At which biaxial strain in the (001) plane does the mean nearest-neighbour distance of NbMoN2 (Pmm2) reach 2.139 Å, within 0.002 Å? We answer this with PBEsol calculations in VASP 6.6.1. Runs are only possible at the settings -3.6, -2.4, -1.2 and 0 %.

A first run at 0 % yields 2.188 Å. So far the result is too high. It is known that stretching a crystal usually moves its atoms apart, so -1.2 % is the next setting to try. It gives 2.171 Å. From a linear estimate the target lies at about -3.5 %. Running at the nearest setting, -3.6 %, yields 2.139 Å. The result lies within the tolerance, and the search ends after three runs.

All runs from this page are collected below in the order they were carried out.

| strain (%) | mean nearest-neighbour distance (Å) |
|---|---|
| 0 | 2.188 |
| -1.2 | 2.171 |
| -3.6 | 2.139 |